### A search of crystals of space group I-42m for a given formation energy

Among 11 crystals of space group I-42m, one with a formation energy of -1.2029 eV/atom, within 0.0600 eV/atom, is sought. Calculations use PBEsol in VASP 6.6.1, one candidate per run.

Candidates and their mean atomic mass, known beforehand:

```
candidate,mean atomic mass (u)
MgAu2GeS4,77.4
TiCdCu2S4,52.0
Cu2HgSiS4,60.5
KYPb2O6,63.8
MgZn2CdO4,41.4
NbCu3S4,51.5
LiMg2GaS4,31.7
ZrMnIn2Te4,110.8
CsLuSn2O6,64.1
Mo3P,79.7
Si2GeSn5,90.3
```

For crystals of space group I-42m, earlier results link a higher mean atomic mass to a higher formation energy in most cases. This trend guides which candidate comes next.

1. Candidate one, ZrMnIn2Te4, yields -0.2704 eV/atom.
2. The value is too high. Mo3P, whose mean atomic mass is lower at 79.7 u, gives -0.4157 eV/atom.
3. To bring the value down, TiCdCu2S4 (mean atomic mass 52.0 u, so lower) is tried: -0.7177 eV/atom.
4. The result is above target. Next is LiMg2GaS4, with a lower mean atomic mass of 31.7 u, giving -1.2214 eV/atom.

The target is met within the tolerance, and this crystal ends the search.